The aim is to find, among 12 crystals of four elements, a crystal with a minimum optical phonon frequency of 49.4 cm⁻¹ within 3.0 cm⁻¹. Candidates are calculated one after another with PET-OMAD-S in UPET.

Earlier calculations give the bulk modulus for every candidate, as shown in the table.

| candidate | bulk modulus (GPa) |
|---|---|
| Ga3AsPN (Imm2) | 94 |
| Mg6TeSe2S3 (Cm) | 48 |
| GaIn2BAs4 (I-4) | 69 |
| Ta2WSi3C6 (P3m1) | 214 |
| TiRuW2O8 (Pm) | 233 |
| Ga3In2Sb2As3 (Imm2) | 52 |
| NbZn2BiN4 (Pm) | 131 |
| Ti2VCN2 (P-3m1) | 279 |
| MgAg2SnS4 (I-42m) | 57 |
| AlTlPN (Pmc2_1) | 93 |
| TiW2Si3Ge3 (Cm) | 169 |
| Mg2Hg2Te3Se (Fmm2) | 39 |

Among crystals of four elements, a higher bulk modulus mostly goes with a higher minimum optical phonon frequency, according to earlier results. The search uses this to choose the next candidate. For NbZn2BiN4, the first candidate, the calculated minimum optical phonon frequency is 72.0 cm⁻¹. To bring the value down, the search moves to a lower bulk modulus. With 93 GPa, AlTlPN is chosen, and it gives 48.9 cm⁻¹. After two runs, the answer is AlTlPN, whose value of 48.9 cm⁻¹ agrees with the target of 49.4 cm⁻¹.